A maximum zone-centre phonon frequency without LO shift of 396 cm⁻¹, within 10 cm⁻¹, is sought among 9 crystals of space group P3m1. The maximum zone-centre phonon frequency without LO shift of each candidate is obtained separately from an LDA calculation in VASP 6.6.1. For each candidate, the table gives the mean atomic mass, which is known in advance.

| candidate | mean atomic mass (u) |
|---|---|
| Cd3TeS2 | 88 |
| MgZn2Se3 | 65 |
| Al2SbP3 | 45 |
| Al5Ni2Cu2Pt | 57 |
| GaInP2 | 62 |
| MgZn2O3 | 34 |
| SiSn2 | 89 |
| LaScO3 | 46 |
| MgZn2S3 | 42 |

Earlier results for crystals of space group P3m1 show that those with a higher mean atomic mass mostly have a lower maximum zone-centre phonon frequency without LO shift, and this guides the choice of candidates. The first candidate is MgZn2Se3, with a calculated maximum zone-centre phonon frequency without LO shift of 318 cm⁻¹. The value is too low, which points to a lower mean atomic mass. The next choice, LaScO3 at 46 u, yields 591 cm⁻¹. By a linear estimate from the last two results, the target corresponds to a mean atomic mass near 60 u. The closest remaining candidate is GaInP2 (62 u), which yields 372 cm⁻¹. A straight line through the last two results puts the target at a mean atomic mass of about 60 u. Of the candidates left, Al5Ni2Cu2Pt comes nearest, at 57 u, and gives 398 cm⁻¹. With this the result falls inside the tolerance, which identifies the crystal that was looked for.